## Search for the pressure at which CaAg2S2 (P-3m1) reaches a target reflectance at 589 nm

For CaAg2S2 (P-3m1), the pressure is varied until the reflectance at 589 nm comes within 0.10 % of 22.51 %, with each setting calculated in VASP at the r2SCAN (shifted to the HSE03 gap) level. No setting other than 0, 5, 10 and 20 GPa can be used in a run.

At 0 GPa, a value of 21.16 % is obtained in the first run. The first run was made at the extreme setting of the range, and the value obtained there was too low. Only settings on one side remain, so 10 GPa is run next. It gives 22.56 %. The search therefore ends, the target of 22.51 % having been reached within the tolerance after two runs.